The biaxial strain in the (0001) plane is sought at which the density of TaNb2C3 (P-3m1) comes to 9.632 g/cm³, to within 0.020 g/cm³. Runs use MACE-MPA-0 with MACE. The answer is limited to the computed settings, which are -1.6, -0.8, 0, +0.8 and +1.6 %.

At 0 %, the starting point, the result is 9.818 g/cm³.

The current result is too high, and stretching a crystal usually lowers its density. The search therefore moves to +0.8 %. This gives 9.731 g/cm³.

A linear estimate through the last two points gives about +1.71 %, so the next run is at +1.6 %. It yields 9.643 g/cm³.

The result meets the target of 9.632 g/cm³ within the tolerance. The search is complete.